The aim is to find the pressure at which the density of ZrTa2NbN4 (Cmmm) reaches 11.466 g/cm³, within 0.008 g/cm³. This is determined with PBE calculations in Quantum ESPRESSO 7.5. Runs are available at 0, 1.5, 3 and 4.5 GPa and at no intermediate or further settings.

At 0 GPa, the first calculation gives 11.303 g/cm³. So far the result is too low. From physics, pressure raises the density. Accordingly, 1.5 GPa was run next, and it gave 11.357 g/cm³.

The straight line through the two most recent results crosses the target at about 4.5 GPa. At 4.5 GPa, the nearest setting available, the result is 11.465 g/cm³. This meets the target within the tolerance. The search stops here, with three runs made in total.